Here's a search for the strain along [010] under uniaxial stress at which SiSn2 (Imma) has a volume per atom of 29.785 Å³ (tolerance 0.010 Å³). All runs are r2SCAN, done in VASP 6.6.1. We can only run at -0.5, 0, +0.5 and +1 %, which means the closest match among those is the best we can report.

The first setting tried is 0 %, which gives 29.621 Å³. The value so far is too low. Since stretching a crystal usually gives it more volume, the next setting to try is +0.5 %, which gave 29.700 Å³. The linear estimate from the last two runs is about +1.04 %. I used the nearest available setting, +1 %, and got 29.778 Å³. Good enough, as it's inside the tolerance, and the search ends there.